It was to be determined which of 8 crystals that contain magnesium has a formation energy of -1.645 eV/atom within 0.060 eV/atom. Candidates were calculated one after the other using SIESTA at the vdW-DF-cx level.

For each candidate, the volume per atom was determined in earlier calculations. These values are listed in the following table.

| candidate | volume per atom (Å³) |
|---|---|
| MgGeO2 (P4mm) | 14.987 |
| Mg2Zn3O5 (I-4m2) | 12.122 |
| MgZnO2 (Fmm2) | 12.183 |
| MgSnS2 (P4mm) | 23.920 |
| MgZn2Hg3O6 (P3m1) | 14.496 |
| Mg3Zn2CdO6 (Pm) | 12.859 |
| CaLi4MgSn2 (R-3m) | 19.876 |
| CaMgGe (half-Heusler) | 25.730 |

In earlier results for crystals that contain magnesium, candidates with a larger volume per atom mostly showed a higher formation energy as well. The search is directed accordingly.

Mg3Zn2CdO6 was calculated first, yielding a formation energy of -2.084 eV/atom.

The value falls short of the target. Accordingly, CaLi4MgSn2, whose volume per atom is larger at 19.876 Å³, was calculated next and yielded -0.447 eV/atom.

Drawing a straight line through the previous two results pointed to a volume per atom of about 14.741 Å³. Among those left, MgZn2Hg3O6 (14.496 Å³) was closest. Its result was -1.177 eV/atom.

The search was ended without a match. From the results obtained so far and the rule by which the search was guided, the volume per atom of the wanted crystal is expected to lie between 12.859 Å³ and 14.496 Å³, but none of the untried candidates falls in that interval. The closest result was obtained for Mg3Zn2CdO6, with -2.084 eV/atom.